The question was which biaxial strain in the (0001) plane brings the strain normal to the plane of InSe (P6_3/mmc) to -0.633 %, give or take 0.100 %. I answered it with SevenNet-l3i5+D3(BJ) runs in SevenNet. Keep in mind that the settings are limited to -2, -1, +1 and +2 %.

First I tried +2 %. The result was -1.373 %. The value is too low. From physics, a crystal that is stretched in a plane usually gets thinner across it. So the next run uses -1 %. The result is 0.637 %. Drawing a straight line through the last two points gives about +0.9 %. The closest I could run was +1 %, which gave -0.667 %. This lies within the tolerance of the target. The search took three runs.